Dependence of the mean nearest-neighbour distance of In2Ge2O7 (Fd-3m) on biaxial strain in the (001) plane

The question was at which biaxial strain in the (001) plane the mean nearest-neighbour distance of In2Ge2O7 (Fd-3m) comes to 1.9720 Å, within 0.0010 Å. We answered it with PBEsol calculations in VASP. The accessible settings are restricted to 0, +1.2, +2.4 and +3.6 %.

We started at 0 % and obtained 1.9533 Å. So far the result is too low. It is known that stretching a crystal usually moves its atoms apart. The search therefore moves to +1.2 %. There the value is 1.9625 Å. A linear estimate from the last two runs places the target near +2.4 %. We used the nearest available setting, +2.4 %, and obtained 1.9719 Å. With 1.9719 Å at +2.4 %, the target was reached.